We look for the biaxial strain in the (001) plane at which MnFe3Ni4 (P2/m) has a volume per atom of 11.47 Å³, within 0.02 Å³, and run CHGNet 0.3.0 calculations in the chgnet package to find it. We can run the calculations only at -1.5, -0.75, 0, +0.75 and +1.5 %.

We start at 0 % and get 11.26 Å³. With the value too low, we turn to +0.75 %, because stretching a crystal usually gives it more volume. This run gives 11.37 Å³. A straight line through the last two runs reaches the target at about +1.43 %. The nearest available setting is +1.5 %, which gives 11.48 Å³. This lies within the tolerance, so the search stops here after three runs.